Target volume per atom of InAg6Sn (P4/mmm) and the corresponding biaxial strain in the (001) plane

This memo sets out a search for the biaxial strain in the (001) plane giving InAg6Sn (P4/mmm) a volume per atom of 19.111 Å³ within 0.010 Å³, using PET-OMat-S calculations in UPET. Runs are limited to -1.5, 0, +1.5 and +3 %, and no intermediate settings are available.

We began at 0 %, which gives 19.226 Å³. With the current result too high, the search moves to -1.5 %, because stretching a crystal usually gives it more volume. The new value is 19.105 Å³. That lies within tolerance, and no further runs are needed. An interpolation between the results places an exact 19.111 Å³ at about -1.43 %.